## A target maximum zone-centre phonon frequency without LO shift among crystals that contain lithium

The aim was to find, among 8 crystals that contain lithium, one whose maximum zone-centre phonon frequency without LO shift is 788 cm⁻¹ to within 10 cm⁻¹, calculating candidates one after another with PBEsol in VASP.

From earlier calculations, the candidates have the following values of volume per atom.

```
candidate           volume per atom (Å³)
Li2AlPTe (P4/mmm)                 19.149
LiZnAgS2 (I-4m2)                  16.827
Li2HgI4 (P-42m)                   35.243
LiIO4 (I4_1/a)                    12.019
LiGd (CsCl type)                  25.030
LiIn3P2Te2 (P-4m2)                28.503
LiAu2N (P4/mmm)                   17.235
Li2AgPb (F-43m)                   18.205
```

The choice is guided by earlier results for crystals that contain lithium, in which a larger volume per atom mostly came with a lower maximum zone-centre phonon frequency without LO shift.

The search began with Li2HgI4, with a result of 321 cm⁻¹. The value is below the target, and the next candidate therefore has a smaller volume per atom. For LiZnAgS2, with 16.827 Å³, the result is 462 cm⁻¹. Too low, so a smaller volume per atom was needed next. LiIO4, with a volume per atom of 12.019 Å³, yields 788 cm⁻¹. This is within the tolerance, so the crystal sought has been found after three runs.